The question addressed here is at which strain along [0001] under uniaxial stress the band gap of BaCO3 (R3m) reaches 4.545 eV, within 0.007 eV, and calculations with GPAW at the PBE+D3(BJ) level are used to answer it. Because runs can be performed only at 0, +1.5, +3 and +4.5 %, the discussion that follows is confined to these settings.

A calculation at 0 % provides the starting value of 4.588 eV. A value that is too high at the very end of the range leaves only the settings on one side to be tried, and the search accordingly moved to +1.5 %, where the result was 4.541 eV. As this result falls within the tolerance around the target of 4.545 eV, the search stopped at this point.